Finding the biaxial strain in the (110) plane that sets the minimum direct gap of GaP (zinc blende)

Task: find the biaxial strain in the (110) plane at which GaP (zinc blende) has a minimum direct gap of 1.49 eV, within 0.01 eV. The runs use optB88-vdW in VASP. We can run the calculation at -0.5, 0, +0.5 and +1 % only.

The calculation at +0.5 % comes first. It gives 1.40 eV. This is too low. One run does not show which way to go. So a second run is made at -0.5 %. It gives 1.54 eV. A straight line through the last two runs reaches the target at about -0.14 %. The nearest available setting is 0 %. It gives 1.50 eV. This meets the target 1.49 eV. No further runs are needed.